To find a crystal with a maximum zone-centre phonon frequency without LO shift of 189.7 cm⁻¹, within 10.0 cm⁻¹, among 12 crystals that contain sulfur, the candidates are calculated successively with SevenNet-0 in SevenNet.

Earlier calculations provide the bulk modulus for every candidate, as given in the following table.

```
candidate   structure  bulk modulus (GPa)
SnPb4Se3S2       R-3m                  46
Li2VFeS4         C2/m                  49
Zn4CdS5         I-4m2                  67
Ni2CuS4        spinel                 110
Al2Tl2SO3        R-3m                  69
AlInS3            R3c                  76
Nb2PbS           Imm2                 138
Cd2SeS          P-4m2                  47
LaLu3S4         Pm-3m                  99
La2VCuS6        Fm-3m                  86
SrSnSO2        P4/mmm                 105
Zn4Te2SeS        C2/m                  71
```

The choice is guided by a trend in earlier results for crystals that contain sulfur: those with a higher bulk modulus mostly show a higher maximum zone-centre phonon frequency without LO shift. The first candidate is SrSnSO2, for which the maximum zone-centre phonon frequency without LO shift comes out as 550.8 cm⁻¹. This result is too high, so a crystal with a lower bulk modulus is taken next: Zn4CdS5, with a bulk modulus of 67 GPa. It gives 289.2 cm⁻¹. A linear estimate from the last two results suggests a bulk modulus of roughly 53 GPa. Among the candidates left, Li2VFeS4 (49 GPa) is nearest, and its calculation yields 296.4 cm⁻¹. The result for Li2VFeS4 has moved away from the target, contrary to the rule of thumb, which indicates that the bulk modulus is not the only factor involved. The search nonetheless continues. Being too high, this value points to a crystal with a lower bulk modulus. SnPb4Se3S2, with 46 GPa, is calculated next and gives 196.6 cm⁻¹. The result matches the target of 189.7 cm⁻¹, so this crystal is the one sought.